There are 12 crystals of space group P4/mmm that contain nitrogen to choose from, and the target is a shear modulus of 179 GPa, within 5 GPa. Each candidate gets its own PET-OMAD-S calculation in UPET 0.3.1.

Earlier calculations already give the volume per atom of each candidate, as the table shows.

| candidate | volume per atom (Å³) |
|---|---|
| ZrTiN2 | 10.7 |
| Sc2AlBN4 | 9.6 |
| ZrMoN2 | 10.7 |
| TiGaN2 | 9.5 |
| RbN3 | 19.2 |
| LuInN2 | 12.7 |
| Li2PbPN | 15.2 |
| YScIn2N4 | 12.7 |
| Ti2CN | 9.5 |
| ZrHf3N4 | 11.5 |
| TiNbCN | 10.2 |
| Hf3TiN4 | 10.9 |

Guided by earlier results for crystals of space group P4/mmm that contain nitrogen, the search relies on the finding that those with a larger volume per atom mostly show a lower shear modulus.

To begin, YScIn2N4 is calculated. Its shear modulus is 109 GPa. Since the value is below the target, Ti2CN follows, its volume per atom of 9.5 Å³ being smaller. It returns 177 GPa. That matches the target of 179 GPa, so this crystal is the one sought.